The question here is which of 14 crystals of space group I4/mmm reaches a volume per atom of 13.525 Å³, within 0.300 Å³. Candidates are calculated one after the other with MACE-MPA-0, using MACE. For every candidate, the mean atomic mass is already known. It is given in the following table.

```
candidate      mean atomic mass (u)
HfCo2Si2                       70.5
FePb2N2                        99.7
RbCuO                          55.0
ScNi2Si2                       43.7
Au2SeO2                       101.0
Ta3NbRu4                      130.0
HfV2N3                         53.7
Bi2SO2                         96.4
Ba2SrCaZr4O12                  48.0
Al2Ir                          82.1
Ni2CuO3                        38.2
Y2CoO4                         43.0
EuRh2Si2                       82.8
Mn2Al                          45.6
```

Among crystals of space group I4/mmm, earlier results suggest that a higher mean atomic mass mostly goes with a larger volume per atom. The search uses this to choose the next candidate.

HfV2N3 is calculated first, with a result of 10.068 Å³.

To bring the result up, the search picks a crystal with a higher mean atomic mass: Al2Ir (82.1 u). It gives 14.325 Å³.

To bring the result down, the search picks a crystal with a lower mean atomic mass: HfCo2Si2 (70.5 u). It gives 13.492 Å³.

This crystal fits the search, and no further candidates are needed.